### Finding a chosen c-axis phonon-limited electron mobility at 300 K in one of the crystals of three elements

Candidates: 13 crystals of three elements. Wanted: a c-axis phonon-limited electron mobility at 300 K of 427 cm²/(V s), tolerance 50 cm²/(V s). The c-axis phonon-limited electron mobility at 300 K is computed candidate by candidate with PBEsol in Quantum ESPRESSO 7.5. Mobilities combine HSE06 bands (VASP) with GGA electron–phonon couplings (Quantum ESPRESSO).

The following table gives the effective electron mass of each candidate. All values come from earlier calculations.

```
candidate  structure  electron mass (mₑ)
YScN2            R3m                0.90
BPS4             I-4                2.05
Zn2TeS         P-4m2                0.12
AlIn2N3        I-4m2                0.08
AlInO3           R3m                0.26
NaBiS2          R-3m                0.23
MgCdS2           R3m                0.18
Li2ZrN2        P-3m1                0.71
AlGa2N3        I-4m2                0.21
InAlN2           R3m                0.13
CdZnS2           R3m                0.14
GaBP2            R3m                0.31
Y2InN3         P-3m1                0.42
```

For crystals of three elements, earlier results link effective electron mass and c-axis phonon-limited electron mobility at 300 K. A larger effective electron mass mostly means a lower c-axis phonon-limited electron mobility at 300 K. The next candidate is chosen on that basis.

First: Y2InN3. Result: 178 cm²/(V s). That is too low. Next comes a crystal with a smaller effective electron mass: CdZnS2, at 0.14 mₑ. It gives 431 cm²/(V s). The target was 427 cm²/(V s). This crystal meets it. No further candidates are needed.